TaNbAl2O8 (Cm): which biaxial strain in the (010) plane gives a volume per atom of 12.011 Å³, to within 0.040 Å³? Calculations with PBE in GPAW should answer this. We are restricted to -2.4, -1.2, 0, +1.2 and +2.4 %. Any other setting cannot be run.

Began at 0 % and got 12.085 Å³. As the value is too high and stretching a crystal usually gives it more volume, the search moves to -2.4 %. This gives 11.695 Å³. Since -2.4 % and 0 % bracket the target, tried -1.2 %, which lies between them. It gives 11.890 Å³. The target of 12.011 Å³ lies between the results of the neighbouring settings -1.2 % and 0 %. Both fall outside tolerance, so the search stops here. 0 % is the nearer, at 12.085 Å³. A straight line between them meets the target at roughly -0.5 %.